### The biaxial strain in the (001) plane at which Ni2PCl (P-4m2) attains a prescribed volume per atom

This section seeks the biaxial strain in the (001) plane for which Ni2PCl (P-4m2) attains a volume per atom of 17.090 Å³, allowing a deviation of 0.040 Å³. The volume per atom is calculated with MACE-MPA-0 using MACE 0.3.16. Runs were possible at 0, +1, +2 and +3 % only, and the discussion below is confined to these settings.

A first run is made at 0 %, yielding 16.607 Å³.

At +2 %, the calculation gives 17.088 Å³. This setting was selected because the preceding value was too low and because stretching a crystal usually gives it more volume.

This is sufficiently close to the target value of 17.090 Å³, and the search ends here.